This search looks for the thickness of a film with (110) faces that brings the electron affinity of BaSe (rock salt) to 2.04 eV within 0.02 eV, using CP2K with PBE+D3. The geometries going into these calculations come from a prior relaxation with PBE. The set of settings that can be run is fixed to 4.7, 9.4, 14.1 and 18.9 Å.

To begin, we calculate at 4.7 Å. The result is 1.80 eV. With the first run at the end of the range already too low, every remaining candidate lies on one side. The workflow picks 14.1 Å and obtains 2.21 eV. We now know the target falls between 4.7 Å and 14.1 Å. At 9.4 Å, between the two, we get 2.03 eV. This is within the tolerance of the target, so the search stops here.